### Strain along [010] under uniaxial stress at which W2MoO9 (Cmmm) attains the wanted volume per atom

At which strain along [010] under uniaxial stress does the volume per atom of W2MoO9 (Cmmm) come to 15.258 Å³, within 0.030 Å³? This is answered by PET-OMAD-S calculations carried out in UPET. Calculations can be carried out only at -2.4, -1.2, 0, +1.2 and +2.4 %.

A first run is made at 0 %, giving 15.011 Å³.

It is known that stretching a crystal usually gives it more volume. With the current value too low, +1.2 % was therefore chosen next, and 15.143 Å³ was obtained.

Linear estimation from the last two runs gives about +2.2 %. The run is made at +2.4 %, the closest available, with the result 15.277 Å³.

Since the target is reached within the tolerance, the search is complete.